At which share of S replaced by Se does the lattice parameter a of FeS2 (Pnnm) reach 4.4770 Å, within 0.0200 Å? This section answers the question with PBEsol calculations in VASP. Calculations are available only at 0, 25, 50, 75 and 100 %.

Beginning at 100 %, the calculation returns 4.7257 Å. A value that is too high at the extreme setting of the range leaves only one direction open. The search continued with 50 % and obtained 4.5574 Å. A straight line through the previous two results crosses the target at about 26 %. Taking the nearest available setting, 25 %, yields 4.4703 Å. This meets the target 4.4770 Å within the tolerance, and no further run is needed.

All runs described in this section are collected in the following table, in the order in which they were performed.

| share replaced (%) | a (Å) |
|---|---|
| 100 | 4.7257 |
| 50 | 4.5574 |
| 25 | 4.4703 |